For TiW (CsCl type), we seek the strain along [111] under uniaxial stress at which the volume per atom comes to 16.293 Å³ within 0.008 Å³, using RPBE calculations in GPAW 26.7.0. Calculations are available only at -2.4, -1.2, 0, +1.2 and +2.4 %, so the answer must be chosen from these settings.

In the first run, at 0 %, the value obtained is 16.365 Å³. Because stretching a crystal usually gives it more volume, a value that is too high calls for a move to -2.4 %. That setting gives 16.276 Å³. The next run is placed at -1.2 %, between -2.4 % and 0 %, whose results lie on either side of the target. It gives 16.315 Å³. With 16.293 Å³ lying between the results for the adjacent settings -2.4 % and -1.2 %, and neither result within the tolerance, no setting qualifies. The result for -2.4 %, 16.276 Å³, is the closest. Linear interpolation suggests about -1.9 % as the setting that would reach the target.